## A search among crystals of space group Cmc2_1 for a prescribed minimum direct gap

The task is to identify which of 9 crystals of space group Cmc2_1 has a minimum direct gap of 1.006 eV, within 0.100 eV. The minimum direct gap is calculated with PBE in GPAW, one candidate at a time. Prior to these calculations, all structures were relaxed with PBEsol. The candidates are listed below together with their mean atomic mass, which is known beforehand.

```
candidate,mean atomic mass (u)
Rb2Se3,81.57
TaAlO4,45.32
Cs2Se3,100.55
Al2InN3,35.13
Li2GeO3,22.42
Cd3TeSe2,103.80
Sr2Nb2O7,43.00
Ti2SN2,31.16
Ti2SeN2,40.54
```

For crystals of space group Cmc2_1, earlier results indicate that the minimum direct gap is mostly smaller where the mean atomic mass is higher. This trend is used to choose the next candidate.

1. The first candidate is Cs2Se3, with a calculated minimum direct gap of 0.885 eV.
2. The value is below the target. A lower mean atomic mass is therefore sought, and TaAlO4 (45.32 u) is calculated next, giving 3.271 eV.
3. The value is above the target. A higher mean atomic mass is therefore sought, and Rb2Se3 (81.57 u) is calculated next, giving 0.906 eV.

It is thus the crystal that was sought, and the search ends here.